The aim is to find the biaxial strain in the (001) plane at which ZrVSiGe (Pmm2) has a volume per atom of 16.117 Å³, within 0.020 Å³. Method: vdW-DF-cx in SIESTA. Runs are possible only at the following settings: -2.4, -1.2, 0, +1.2 and +2.4 %.

First run: +1.2 %, result 16.372 Å³. 0 % comes next, because stretching a crystal usually gives it more volume and the value so far is too high. It gives 16.240 Å³. A straight line through the two latest runs points to about -1.1 %. The run at -1.2 %, closest to it, gives 16.121 Å³. The result lies within the tolerance, so no further run is needed.

Below are the runs in sequence, as described above.

| strain (%) | volume per atom (Å³) |
|---|---|
| 1.2 | 16.372 |
| 0 | 16.240 |
| -1.2 | 16.121 |